Which pressure gives the wanted mean nearest-neighbour distance for LiCuS (half-Heusler)

To find the pressure that gives LiCuS (half-Heusler) a mean nearest-neighbour distance of 2.33 Å (within 0.01 Å), I ran UPET with PET-OMAD-S at several settings. The calculations can only be done at 0, 4, 8 and 12 GPa, so those are the values to pick from.

The starting point was 0 GPa, which gave 2.37 Å. The value is too high. From physics, pressure usually brings the atoms closer together. So the next run uses 8 GPa. The result is 2.30 Å. Drawing a straight line through the last two points gives about 4.6 GPa. The closest I could run was 4 GPa, which gave 2.33 Å. This lies within the tolerance of the target. The search took three runs.